Picking a crystal by minimum direct gap from among crystals of space group P4/nmm that contain oxygen

The question here is which of 8 crystals of space group P4/nmm that contain oxygen has a minimum direct gap of 0.799 eV, within 0.030 eV. We calculate the minimum direct gap one candidate at a time with PBE in GPAW. One thing to keep in mind is that the structures were relaxed with rev-vdW-DF2 before these calculations were done. The mean atomic mass is known for each crystal on the list:

```
candidate,mean atomic mass (u)
MgSnO2,44
GeSnO2,56
ZnPtO2,73
CdPbO2,88
MgSn2O3,52
MgGeO2,32
LiHO,8
GePbO2,78
```

Earlier results for crystals of space group P4/nmm that contain oxygen show that those with a higher mean atomic mass mostly have a smaller minimum direct gap, and we use this to guide the choice.

1. The first candidate is MgSnO2, which gives 1.843 eV.
2. Too high. ZnPtO2, whose mean atomic mass is 73 u, is higher in mean atomic mass and gives 0.779 eV.

This is the one, so we stop the search here.